Goal: find the thickness of a film with (10-10) faces at which the ionisation energy of AlP (wurtzite) reaches 5.582 eV, within 0.004 eV. Calculations with AM05 in Quantum ESPRESSO. All structures were relaxed with PBE before these calculations. Runs are possible only at 6.7, 10.1, 13.5 and 16.8 Å.

At 13.5 Å the result is 5.595 eV. Too high, and the direction is not yet known. Second run at 10.1 Å: 5.619 eV. The result moved away from the target, so 16.8 Å, on the other side, is next: 5.585 eV. That meets the target of 5.582 eV within tolerance. Search closed after three runs.